### Data for LiInTeSe (I2_12_12_1): volume per atom against biaxial strain in the (001) plane

Calculations with PBE in VASP 6.6.1 were used to determine the biaxial strain in the (001) plane at which the volume per atom of LiInTeSe (I2_12_12_1) reaches 30.536 Å³, within 0.030 Å³. No settings other than -0.75, 0, +0.75 and +1.5 % were considered in the calculations.

A first run is made at +1.5 %. It gives 30.712 Å³. The next run used 0 %, which gave 30.343 Å³. This setting was chosen on the side indicated by physics, since stretching a crystal usually gives it more volume and the preceding value was too high. A straight line through the last two runs reaches the target at about +0.78 %. The nearest available setting is +0.75 %, which gives 30.531 Å³. The deviation from the target is within the tolerance. The search was therefore closed.